Question: at which biaxial strain in the (100) plane does the maximum atomic spin moment of CoNiCuPt (Pmmm) reach 1.777 μB, within 0.006 μB? Calculations with PBE in VASP are used to answer it. Before these calculations, all structures had been relaxed with LDA. Runs are possible only at the following settings: -1.5, -0.75, 0, +0.75 and +1.5 %.

At 0 %, the first calculation yields 1.746 μB. Too low. A second run at −0.75 % is needed to see which way the value moves. It gives 1.719 μB. Fitting a straight line to the last two results puts the target near +0.86 %. The run is made at +0.75 %, the nearest available setting, and gives 1.773 μB. This meets the target of 1.777 μB within the tolerance, and the search is complete after three runs.